Among 11 crystals that contain carbon, we seek one whose volume per atom equals 14.523 Å³ within 0.300 Å³. The volume per atom is computed with PBE in GPAW 26.7.0, for a single candidate per run. Each candidate is listed below with its mean atomic mass, which is known in advance.

```
candidate,structure,mean atomic mass (u)
Si5GeC2,Pmm2,29.6
WSiC2,P-4m2,59.0
FeBC,P6_3mc,26.2
LaNbC2,P4/mmm,64.0
ScNbC2,P4/mmm,40.5
SiGePb2C4,P-42m,70.4
Ti2Ta2NbC5,C2/m,61.1
NbMoCN,R3m,53.7
NbVC2,R-3m,42.0
TaSiC2,P3m1,58.3
Li3AuB4C4,P2/m,25.8
```

The choice is guided by earlier results for crystals that contain carbon. In those, crystals with a higher mean atomic mass mostly show a larger volume per atom.

We begin with FeBC. Result: 8.055 Å³. Since we are below the target, we move to a higher mean atomic mass. SiGePb2C4, at 70.4 u, gives 14.647 Å³. SiGePb2C4 meets the target of 14.523 Å³ with 14.647 Å³. The search took two runs.